### Adjustment of biaxial strain in the (001) plane to set the mean nearest-neighbour distance of CuO2 (Fd-3m)

Problem: find the biaxial strain in the (001) plane at which the mean nearest-neighbour distance of CuO2 (Fd-3m) reaches 1.9180 Å within 0.0020 Å. The mean nearest-neighbour distance is calculated with PBE in VASP. Runs can be performed at 0, +0.75, +1.5 and +2.25 %, and at no other setting.

Run 1: at +2.25 %, result 1.9109 Å. An extreme setting was used first and gave a value below the target. The search is thus confined to the settings on the opposite side, of which +0.75 % is taken next. It yields 1.9295 Å. The linear estimate based on the last two runs is +1.68 %. At +1.5 %, the nearest setting available, the result is 1.9177 Å. The result lies within the tolerance, so the search ends here.

All runs described above are listed below in the order in which they were made.

| strain (%) | mean nearest-neighbour distance (Å) |
|---|---|
| 2.25 | 1.9109 |
| 0.75 | 1.9295 |
| 1.5 | 1.9177 |